Selecting from crystals that contain sulfur by minimum direct gap

Among 10 crystals that contain sulfur, the aim is a minimum direct gap of 3.606 eV within 0.100 eV. Candidates are calculated one after another with HSE06@PBE in GPAW. With r2SCAN, the crystal structures had been relaxed prior to the calculations reported here. Already available for all candidates is the mean atomic mass, listed here.

| candidate | mean atomic mass (u) |
|---|---|
| SrAgSF (P4/nmm) | 61.64 |
| MgZn2Hg2S5 (Imm2) | 71.65 |
| LiTaS2 (P6_3/mmc) | 63.00 |
| LaSO (Cmce) | 62.32 |
| Pb6SeS5 (C2/m) | 123.54 |
| Pb8Se5S3 (P2/m) | 134.29 |
| Na2SrGeS4 (I-42m) | 41.81 |
| MgCdS2 (R-3m) | 50.21 |
| Mg3Zn2Cd3S8 (C2/m) | 49.84 |
| Ge6Te3Se2S (C2/m) | 84.05 |

Earlier results for crystals that contain sulfur show that those with a higher mean atomic mass mostly have a smaller minimum direct gap. This guides the choice of candidates. A first calculation, for Pb6SeS5, yields a minimum direct gap of 0.787 eV. With the value below the target, Na2SrGeS4 is tried next for its lower mean atomic mass of 41.81 u. The result is 3.637 eV. This is the crystal that was looked for, and the search ends here.